Calculations with r2SCAN in GPAW are carried out at several values of the biaxial strain in the (0001) plane until the strain normal to the plane of NaN3 (R-3m) lies within 0.070 % of 0.658 %. The settings open to calculation are restricted to -1.6, -0.8, +0.8 and +1.6 %.

A first run at -0.8 % gives 0.351 %. The last value was too low, and a crystal that is stretched in a plane usually gets thinner across it. Accordingly, -1.6 % is tried next and yields 0.703 %. The result meets the target within the tolerance, and the search stops here, after two runs.